A search among crystals of space group P-6m2 for a chosen formation energy

Which of 13 crystals of space group P-6m2 has a formation energy of -1.4879 eV/atom, within 0.0600 eV/atom? To find out, the formation energy is calculated with AM05 in SIESTA 5.4.2 for one candidate at a time.

Earlier calculations provide the mean nearest-neighbour distance of every candidate. These values are collected in the following table.

| candidate | mean nearest-neighbour distance (Å) |
|---|---|
| Ni3Si2 | 2.28 |
| ScV2IN2 | 2.14 |
| Pd3Si2 | 2.49 |
| Ba6LiBiN2 | 2.92 |
| NbW2CN2 | 2.18 |
| Li6SeC | 2.20 |
| GaAg2Au | 2.81 |
| InAg2Au | 2.89 |
| MgCuO2 | 2.02 |
| TaNbN2 | 2.21 |
| ScV2BrN2 | 2.09 |
| Y2ScAlO6 | 2.01 |
| Cu2SeS | 2.49 |

To guide the choice, we rely on earlier results for crystals of space group P-6m2: in these, a larger mean nearest-neighbour distance is mostly found together with a higher formation energy.

For GaAg2Au, the first candidate, the calculation yields -0.0503 eV/atom.

To bring the value down, the next candidate is Ni3Si2, with a smaller mean nearest-neighbour distance, namely 2.28 Å. Its result is -0.5432 eV/atom.

We are above the target, so a crystal with a smaller mean nearest-neighbour distance comes next. For Y2ScAlO6, with 2.01 Å, the value is -3.5224 eV/atom.

If the value changed linearly with the mean nearest-neighbour distance, the target would lie at about 2.19 Å. Of the candidates still open, NbW2CN2 (2.18 Å) is the closest, and it gives -0.7929 eV/atom.

From a straight line through the two latest results, the target should be near a mean nearest-neighbour distance of 2.14 Å. The nearest candidate left is ScV2IN2, at 2.14 Å, with a result of -0.8991 eV/atom.

This is too high, so the next candidate should have a smaller mean nearest-neighbour distance. We take MgCuO2, with a mean nearest-neighbour distance of 2.02 Å, and obtain -1.5355 eV/atom.

This value lies within the tolerance of the target, so this crystal is the one we were looking for.